Using VASP with rev-vdW-DF2, we search for the pressure at which the mean nearest-neighbour distance of TiWSeS3 (P3m1) comes to 2.424 Å within 0.001 Å. The calculations are limited to a fixed set of settings, namely 0, 1.5, 3, 4.5 and 6 GPa.

At 0 GPa, the starting point, the result is 2.443 Å. It is well established that pressure usually brings the atoms closer together. With the current value too high, the sensible next choice is 3 GPa, and it yields 2.430 Å.

A linear estimate through the two most recent results points to about 4.4 GPa. At 4.5 GPa, the nearest setting available, we get 2.424 Å. That is within the tolerance, so the search stops here.

For reference, every run described above is collected in the following table, in the order it was carried out.

```
pressure (GPa),mean nearest-neighbour distance (Å)
0,2.443
3,2.430
4.5,2.424
```